### Finding the pressure that gives Sc3GaO6 (R-3) a wanted band gap

The aim is to find the pressure at which Sc3GaO6 (R-3) has a band gap of 4.203 eV, to within 0.006 eV. Runs are made with WC in ABINIT. These values rest on structures relaxed earlier with PBE. The available settings are 0, 3, 6 and 12 GPa. Runs at other values are not possible.

The first run, at 0 GPa, gives 4.136 eV. Next run: 6 GPa, which gives 4.222 eV. It was chosen because the first run used a setting at one end of the range and gave too low a value, so all remaining candidates lie on one side. Since the results at 0 GPa and 6 GPa bracket the target, we try 3 GPa, which lies in between, and get 4.192 eV. The best that the available settings offer is 3 GPa, with 4.192 eV, and that is still outside the tolerance. The target 4.203 eV lies between the results for the neighbouring settings 3 GPa and 6 GPa. A straight line through those two results crosses the target at about 4.1 GPa.